## A worked search: minimum direct gap across crystals of three elements

The task is to find a crystal with a minimum direct gap of 0.552 eV among 11 crystals of three elements. A result within 0.100 eV counts. We run r2SCAN in VASP, one candidate at a time. A note on structures. These were relaxed with LDA before the calculations here.

Below is the known mean atomic mass of each candidate.

| candidate | structure | mean atomic mass (u) |
|---|---|---|
| Si3Ge3N8 | R3 | 29.6 |
| WSb2O6 | Aea2 | 58.2 |
| TiWO5 | I4mm | 44.5 |
| Mg2ZnO3 | P-3m1 | 27.0 |
| In2Si2O7 | C2/m | 36.2 |
| GaIn5N6 | P31m | 60.7 |
| MgMoN2 | P6_3/mmc | 37.1 |
| GaTlSe2 | I4/mcm | 108.0 |
| SiGe5N8 | I-4 | 35.9 |
| AlInO3 | C2/m | 38.0 |
| TaNbO5 | Pm | 50.6 |

We can use a trend seen in crystals of three elements. Those with a higher mean atomic mass mostly have a smaller minimum direct gap.

First up: TiWO5. We get a minimum direct gap of 1.089 eV.

Since the value exceeds the target, the next candidate should have a higher mean atomic mass. This is TaNbO5, at 50.6 u, which yields 3.280 eV.

Against expectation, TaNbO5 moved us away from the target. The mean atomic mass does not settle everything. We continue the search. Since the value exceeds the target, the next candidate should have a higher mean atomic mass. This is GaTlSe2, at 108.0 u, which yields 0.573 eV.

This crystal meets the target, 0.552 eV, and we stop after three runs.